Problem: which of 15 crystals that contain aluminium has a mean nearest-neighbour distance of 2.6131 Å, within 0.0300 Å? I calculate the mean nearest-neighbour distance with LDA in CP2K, one candidate at a time. I use the known mean atomic mass of the candidates, given in the following table.

```
candidate      structure  mean atomic mass (u)
AlInBSb3              Cc                  86.3
Al2O3                R3m                  20.4
Al8P7N               R3m                  27.9
AlGa2InBi3As          Cm                 122.9
AlGe2SbTe5          P3m1                 103.6
Al3Ga2BN6           P3m1                  26.3
AlIn2PN2              Cm                  52.6
Al2GeSe            I-42d                  51.4
AlNiF5              Immm                  25.8
ScAl3Ga2N6            Cm                  29.1
ScAl4GaIn2N8          Cm                  35.3
AlB2As3            P-6m2                  45.6
Al2GaB3N6           P31m                  20.0
ScAlGa2N4             Pm                  33.4
AlIn7Te2Se3S3       P3m1                  88.7
```

Earlier results for crystals that contain aluminium show that those with a higher mean atomic mass mostly have a larger mean nearest-neighbour distance. I use this to choose the next candidate. The first candidate is AlGe2SbTe5. Its mean nearest-neighbour distance is 2.8690 Å. Too high. I move to a lower mean atomic mass and choose AlInBSb3 (86.3 u), which gives 2.4181 Å. Linear estimate: a mean atomic mass of about 93.8 u. Among the remaining crystals AlIn7Te2Se3S3 is closest, with 88.7 u, and I find 2.6035 Å. This crystal meets the requirement, and the search ends.